Which of the crystals that contain selenium has the wanted effective hole mass

Our goal is an effective hole mass of 0.75 mₑ, within 0.02 mₑ, among 9 crystals that contain selenium. We run PBE+D3(BJ) in VASP on one candidate at a time. From earlier calculations we already know the minimum direct gap of every candidate. The values are collected here:

```json
[
  {"candidate": "Sb4Se3S3 (P2_1/m)", "minimum direct gap (eV)": 0.936},
  {"candidate": "WSeS (Imm2)", "minimum direct gap (eV)": 1.375},
  {"candidate": "ZrHfSe2S2 (P2/m)", "minimum direct gap (eV)": 0.583},
  {"candidate": "BiSbSe2Br2 (P2_1/m)", "minimum direct gap (eV)": 1.430},
  {"candidate": "In3SbSe4S2 (Cm)", "minimum direct gap (eV)": 0.665},
  {"candidate": "WSeS (R3m)", "minimum direct gap (eV)": 1.812},
  {"candidate": "LiSe2ClO2 (Imm2)", "minimum direct gap (eV)": 0.829},
  {"candidate": "Pt2Sn2SeS7 (P3m1)", "minimum direct gap (eV)": 1.243},
  {"candidate": "ZrTiSeS5 (Pm)", "minimum direct gap (eV)": 0.653}
]
```

We can use a trend from earlier results here. For crystals that contain selenium, those with a larger minimum direct gap mostly also have a larger effective hole mass.

First we calculate ZrTiSeS5 and get 0.62 mₑ. Too low. We pick Sb4Se3S3, whose minimum direct gap is larger at 0.936 eV, and obtain 0.50 mₑ. The result for Sb4Se3S3 breaks the rule of thumb, a reminder that the minimum direct gap is not the only factor. The search continues. Since the result is too low, the next candidate should have a larger minimum direct gap. We take WSeS (Imm2) (1.375 eV) and get 0.75 mₑ. That matches the target within the tolerance, and the search ends with this crystal.